The question for LiAlGe (half-Heusler) is at which share of Ge replaced by Si its lattice parameter a reaches 5.9101 Å, within 0.0030 Å. We answer it with PBEsol calculations in Quantum ESPRESSO 7.5. Keep in mind that the calculations can only be done at 0, 25, 50, 75 and 100 %.

At 100 %, the first result is 5.8930 Å. Run one was already at the end of the range, and the value was too low. That leaves one direction to go, so the next run used 75 %. Result: 5.9085 Å. That is inside the tolerance, so the search stops here after two runs.